We seek the share of Ti replaced by Co at which the mean nearest-neighbour distance of Ti (hcp) comes to 2.49 Å, within 0.01 Å. Each run is a calculation with PBE in VASP. Only the settings 0, 16.7, 50 and 100 % can be computed.

At 100 %, the calculation yields 2.47 Å. The opening run sat at one end of the range of settings. Its value is too low. This leaves only the settings on one side. The search continues with 16.7 %, which yields 2.53 Å. A linear estimate from the last two runs puts the target near 72 %. We run at 50 %, the closest available setting, and obtain 2.49 Å. The result falls within the tolerance around the target. The search is complete after three runs.

The runs discussed so far are summarised in the table below, in the sequence in which they were performed.

| share replaced (%) | mean nearest-neighbour distance (Å) |
|---|---|
| 100 | 2.47 |
| 16.7 | 2.53 |
| 50 | 2.49 |